We look for the biaxial strain in the (100) plane that brings the mean nearest-neighbour distance of TiNbAl6 (C2/m) to 2.7649 Å, to within 0.0050 Å, calculating with rev-vdW-DF2 in CP2K 2026.2. The settings available for the runs were -2, -1, 0, +1 and +2 %, and no others.

At 0 %, the first calculation gives 2.7098 Å.

The value so far is too low. Since stretching a crystal usually moves its atoms apart, the next setting should lie on the side that corrects this, so we try +2 %, which gives 2.7645 Å.

The result is within the tolerance, so the search is complete after two runs in total.